One at a time, candidates from 11 crystals of the CsCl type are calculated with r2SCAN+rVV10 in the unnamed plane-wave code until one shows a band gap of 1.09 eV, within 0.20 eV.

The search can draw on the mean atomic mass of each candidate, already known and given in the table below.

```
candidate  mean atomic mass (u)
KCl                          37
BaTe                        132
AgCl                         72
KI                           83
CsH                          67
MgO                          20
CaO                          28
NaF                          21
KBr                          60
LaN                          76
KF                           29
```

Since earlier results for crystals of the CsCl type mostly pair a higher mean atomic mass with a smaller band gap, the candidates are chosen accordingly.

1. The calculation for the first candidate, KF, yields 7.85 eV.
2. The value exceeds the target, so the search moves to a higher mean atomic mass, taking BaTe (132 u). Its result is 1.11 eV.

This crystal meets the target, and the search ends after two runs.